This search runs through 11 crystals of space group R-3m that contain oxygen, one MACE-MPA-0 calculation in MACE at a time, until an elastic constant C12 of 71.47 GPa, within 3.00 GPa, turns up. Earlier calculations already give the volume per atom of each candidate, listed below.

| candidate | volume per atom (Å³) |
|---|---|
| Cu3AgO2 | 14.54 |
| KAsO2 | 14.70 |
| Mg2AlIn3O8 | 12.32 |
| LiAg7O4 | 18.03 |
| NbGeO4 | 10.63 |
| ScAl2CNO | 11.27 |
| Mg5Hg2O7 | 11.07 |
| Zn2Al3GaO8 | 10.03 |
| KBiO2 | 18.22 |
| Mg3ZnSi2O8 | 9.86 |
| Sn2SeO3 | 17.63 |

Earlier data on crystals of space group R-3m that contain oxygen suggest that the volume per atom and the elastic constant C12 move apart: a larger volume per atom mostly comes with a lower elastic constant C12. The choice of candidates follows this.

Sn2SeO3 goes first, with an elastic constant C12 of 50.72 GPa. The result falls short. The next candidate, KAsO2, has a smaller volume per atom of 14.70 Å³ and yields 55.31 GPa. Since the value lies below the target, we choose Cu3AgO2 for its smaller volume per atom, 14.54 Å³. Its result is 67.94 GPa. Too low. We turn to Mg2AlIn3O8, whose volume per atom is smaller at 12.32 Å³, and obtain 100.16 GPa. Here the trail runs out. To reach 71.47 GPa, the crystal should have a volume per atom between 12.32 Å³ and 14.54 Å³, judging by the results so far and the rule that steers the search. None of the remaining candidates lies in that range. The nearest result comes from Cu3AgO2, which reaches 67.94 GPa.